### Search over share of S replaced by Te for a chosen lattice parameter b of Ga8Se5S3 (single layer)

Question: at which share of S replaced by Te does the lattice parameter b of Ga8Se5S3 (single layer) reach 12.79 Å, within 0.03 Å? Answered with r2SCAN calculations in VASP 6.6.1. The available settings are 0, 33.3, 66.7 and 100 %, and no runs can be made at other values.

Initial setting 100 % gives 13.43 Å. First run at an extreme setting: the value is too high. All remaining settings lie on one side of it. Next is 66.7 %, with a result of 13.20 Å. Drawing a straight line through the last two results gives about 7 %. 0 % is the nearest setting and yields 12.81 Å. That is near enough to 12.79 Å, so the search ends after three runs.